The runs below search 11 crystals of two elements for one with a longitudinal speed of sound of 6.7 km/s, within 0.1 km/s. Candidates are taken in turn, and each is calculated with PET-OMAD-S in UPET.

For each candidate, the mean nearest-neighbour distance is already available from earlier calculations and is collected in the table that follows.

```
candidate    structure  mean nearest-neighbour distance (Å)
ZnSe       zinc blende                                 2.44
Zn3Ag5            Amm2                                 2.77
YPd3        Cu3Au type                                 2.87
PdIr            P4/mmm                                 2.71
Hg2Pd           P4/mmm                                 2.77
Mg2Sb           I4/mmm                                 2.93
RuSi             P2_13                                 2.38
VPt2              Immm                                 2.67
NiCu2             Immm                                 2.48
NbC        zinc blende                                 2.08
TaCu              R-3m                                 2.76
```

Among crystals of two elements, earlier results indicate that a larger mean nearest-neighbour distance mostly goes with a lower longitudinal speed of sound, so the search was steered by the mean nearest-neighbour distance of each candidate.

Calculating Zn3Ag5 first yields a longitudinal speed of sound of 3.9 km/s. Being below the target, this calls for a smaller mean nearest-neighbour distance. The next candidate is therefore NbC, whose mean nearest-neighbour distance of 2.08 Å leads to 6.7 km/s. The target is met by NbC, with 6.7 km/s. This took two runs in all.